# Which of the crystals that contain gallium has the wanted elastic constant C33

There are 11 crystals that contain gallium to choose from. We want one whose elastic constant C33 is 183 GPa, to within 4 GPa. The elastic constant C33 is calculated for each candidate in turn, with UPET 0.3.1 at the PET-OMAD-S level. Earlier calculations give the volume per atom of each candidate. The table below lists them.

```
candidate    structure  volume per atom (Å³)
GaIn2P3           P3m1                  23.6
GaP           wurtzite                  20.1
AlGaIn2S6           R3                  19.7
TiGa            P4/mmm                  15.1
Ga3In2SbAs4        R3m                  26.1
Ga2Se3            R-3c                  21.3
RbGaSbH           P3m1                  25.7
Sc2GaN3          P-3m1                  10.6
Ga5In2As7          R3m                  24.3
GaInAs2N4         P3m1                  13.7
Ga2InBiSb2        P3m1                  31.6
```

The choice is guided by earlier results for crystals that contain gallium. They show that a larger volume per atom mostly comes with a lower elastic constant C33.

The search begins with Sc2GaN3, which gives 401 GPa.

The result is above the target. The next candidate should have a larger volume per atom. We take Ga5In2As7, whose volume per atom is 24.3 Å³, and get 119 GPa.

From a linear estimate, the target sits at a volume per atom of about 21.2 Å³. Ga2Se3 (21.3 Å³) is the closest candidate left. We get 113 GPa.

The result for Ga2Se3 does not follow the trend. The volume per atom is not the only thing that counts. Since the value is too low, we look for a smaller volume per atom. TiGa has 15.1 Å³. It gives 185 GPa.

With 185 GPa, TiGa is close enough to 183 GPa. We stop here after four runs.